## Searching among films that contain sulfur for a target electron affinity

The search covers 10 films that contain sulfur, looking for an electron affinity of 3.573 eV within 0.090 eV. I calculated the electron affinity for one candidate at a time, with PBE+D4 in CP2K. The crystal structures themselves had been relaxed beforehand with a different method, PBEsol.

Here is the band gap of each candidate, taken from earlier calculations:

```
candidate	crystal structure	film	band gap (eV)
BaCa2S3(11-20)	P-3m1	4.1 Å	2.88
CdZnS2(11-20)	P3m1	5.9 Å	2.37
Zn3SeS2(100)	Imm2	7.7 Å	2.35
CsAg3S2(100)	C2/m	21.9 Å	0.47
Mg3Te2S(11-20)	P3m1	4.4 Å	2.66
Au2S3(010)	Fdd2	7.1 Å	0.43
Zn2HgSeS2(100)	Imm2	7.9 Å	1.58
Zn2SeS(11-20)	P3m1	5.8 Å	2.60
ZnS(10-10)	P6_3mc	7.6 Å	1.00
Na2S(001)	Pnma	12.5 Å	1.87
```

A helpful pattern from earlier work on films that contain sulfur is that those with a larger band gap mostly have a smaller electron affinity. We can use that to decide which candidate to try.

The search begins with BaCa2S3(11-20). Its electron affinity is 1.822 eV. Too low, so the next choice is a crystal whose band gap is smaller. That is ZnS(10-10), at 1.00 eV, and it comes out at 4.054 eV. A linear estimate from the last two runs gives a band gap of roughly 1.41 eV. The nearest crystal still available is Zn2HgSeS2(100) (1.58 eV), with a result of 4.156 eV. Against expectation, the result for Zn2HgSeS2(100) is further from the target. The band gap is evidently not the whole story, so the search continues. With the result above the target, we turned to Zn3SeS2(100), whose band gap of 2.35 eV is larger, and found 3.583 eV. This crystal is the answer, since its result is within the tolerance of the target.